Fermi velocity of WMoN2 (P-3m1) as a function of strain along [0001] under uniaxial stress

At which strain along [0001] under uniaxial stress does the Fermi velocity of WMoN2 (P-3m1) reach 6.853 ×10⁵ m/s, within 0.020 ×10⁵ m/s? We answer this with PBE calculations in GPAW. Settings available for runs: -1.5, 0, +1.5 and +3 %. Intermediate values are not covered.

At +1.5 %, the calculation gives 7.110 ×10⁵ m/s.

The value is too high. With a single point the direction is unclear, so we try +3 %, which gives 6.857 ×10⁵ m/s. This meets the target of 6.853 ×10⁵ m/s within tolerance, and the search ends after two runs in total.